A volume per atom of 23.1 Å³, within 0.5 Å³, is wanted from one of 10 crystals of space group P-3m1. Calculations with PBE in VASP test the candidates one after another. The candidates and their known mean atomic mass are as follows.

```
candidate  mean atomic mass (u)
ScTi2O2                      35
MgCd2SO2                     52
BeGe                         41
Hf2TiB2                      85
V2AlN3                       28
NaBe4                        12
Zr2Zn2N                      65
Li2F3                        14
Zn2Si3N                      38
Cs3TlN2                     105
```

In crystals of space group P-3m1, a higher mean atomic mass tends to come with a larger volume per atom. Earlier results show this, and it steers the next pick.

1. We start with V2AlN3, which gives 8.8 Å³.
2. The value is too low. Next comes Hf2TiB2, whose mean atomic mass is higher, at 85 u. It gives 15.2 Å³.
3. The result falls short of the target, so a higher mean atomic mass is needed. Cs3TlN2 has 105 u and gives 46.3 Å³.

The search stopped after three runs without a match. The guiding rule and the results place the wanted mean atomic mass between 85 u and 105 u. No untried crystal lies in this interval. The closest value, 15.2 Å³, belonged to Hf2TiB2.